### A crystal with the wanted surface energy among films that contain strontium

Which of the 11 films that contain strontium has a surface energy of 0.4 J/m², give or take 0.1 J/m²? I checked one candidate at a time with PBEsol calculations in the unnamed code. I have listed the mean nearest-neighbour distance for every candidate below, as known from earlier calculations.

| candidate | crystal structure | film | mean nearest-neighbour distance (Å) |
|---|---|---|---|
| SrSi2(001) | P4_332 | 4.9 Å | 2.6020 |
| Sr2LiGe3(010) | Pnnm | 5.9 Å | 2.7797 |
| SrTa2O6(11-20) | P-31m | 10.6 Å | 1.9727 |
| Sr2ZnBiP(010) | P2_1/m | 4.5 Å | 2.5426 |
| Sr2HfSiO6(110) | Fm-3m | 8.2 Å | 1.9501 |
| BaSrZn2S2O2(010) | Amm2 | 3.9 Å | 2.1124 |
| Sr2AlO4(001) | I4/mmm | 6.2 Å | 2.0940 |
| Sr3Fe2O5(010) | Immm | 7.6 Å | 2.0535 |
| SrBiSbO6(11-20) | P312 | 8.2 Å | 2.0314 |
| Sr2MgSb2(100) | Cmc2_1 | 4.7 Å | 2.9419 |
| SrZrO2(11-20) | R3m | 7.3 Å | 2.0857 |

Earlier results for films that contain strontium show that those with a larger mean nearest-neighbour distance mostly have a lower surface energy, so I used that to guide the choice. I started with BaSrZn2S2O2(010), which gave 0.6 J/m². To bring the value down, I chose Sr2ZnBiP(010), with a larger mean nearest-neighbour distance of 2.5426 Å, and it gave 0.7 J/m². That moved away from the target. So for Sr2ZnBiP(010) the mean nearest-neighbour distance alone doesn't decide it. With the result too high, Sr2LiGe3(010) came next because of its larger mean nearest-neighbour distance (2.7797 Å). It gave 0.4 J/m². Since this is within the tolerance, this crystal is the answer, found after three runs.